Setting the biaxial strain in the (001) plane for a given band gap of KNbO3 (P4mm)

It is to be determined at which biaxial strain in the (001) plane a band gap of 1.423 eV ± 0.006 eV is obtained for KNbO3 (P4mm). LDA calculations are run in VASP for this. No settings other than 0, +0.75, +1.5 and +2.25 % are accessible for the runs.

A first run at 0 % gives 1.543 eV. Too high a value was returned by the first run, made at an extreme setting. This left settings on a single side, of which +1.5 % was taken next. It gave 1.464 eV. The last two runs are joined by a straight line, which meets the target at about +2.28 %. The nearest setting, +2.25 %, gives 1.425 eV. With this, the target of 1.423 eV is met within the tolerance, and the search is ended.

The runs described in this section are listed below in chronological order.

<table>
<tr><th>strain (%)</th><th>band gap (eV)</th></tr>
<tr><td>0</td><td>1.543</td></tr>
<tr><td>1.5</td><td>1.464</td></tr>
<tr><td>2.25</td><td>1.425</td></tr>
</table>